**Finding the strain along [100] under uniaxial stress at which BaTiO3 (P4mm) reaches a target uniaxial stress**

The question addressed here is which strain along [100] under uniaxial stress brings the uniaxial stress of BaTiO3 (P4mm) to -3.0 GPa, to within 0.5 GPa, and it is answered by a series of LDA calculations with GPAW 26.7.0. Within the present set of calculations, the setting can take only the values -2, -1, +1 and +2 %, and values in between are not accessible.

The first run, at -2 %, gives -5.5 GPa. As the current result is too low and more stretching needs more tensile stress, the search continues on the side this indicates, with +1 %. That run gives 2.5 GPa. A linear estimate based on the two latest runs puts the target near -1.1 %. Running at -1 %, the nearest available setting, we obtain -2.7 GPa. This lies within the tolerance around the target of -3.0 GPa, so the search ends here after three runs.